I want to find which of the 10 crystals that contain cobalt reaches a mean nearest-neighbour distance of 2.120 Å, within 0.020 Å. To answer this I calculate one candidate at a time with SevenNet-0 in SevenNet.

I start from the mean atomic mass, which is available for all candidates:

| candidate | mean atomic mass (u) |
|---|---|
| Co3NiB2 (Fmm2) | 42.9 |
| AlCoRh2 (P-3m1) | 72.9 |
| Fe2CoPd (P-6m2) | 69.3 |
| Co3Ni5Ru2 (P-6m2) | 67.2 |
| CoCu3 (Cu3Au type) | 62.4 |
| Co3Ru (Cmc2_1) | 69.5 |
| Co3Cu5 (P2/m) | 61.8 |
| Zr2Co21B6 (Fm-3m) | 51.2 |
| ZrCoAs (half-Heusler) | 75.0 |
| CoNiW2 (Pmmm) | 121.3 |

For crystals that contain cobalt, earlier results link a higher mean atomic mass to a larger mean nearest-neighbour distance in most cases. That guided which candidate I took. I began with Co3Ru. Its mean nearest-neighbour distance comes out as 2.476 Å. Since the result is above the target, I picked a crystal with a lower mean atomic mass: Co3NiB2, at 42.9 u. It gives 2.119 Å. That matches the target of 2.120 Å, and the search ends after two runs.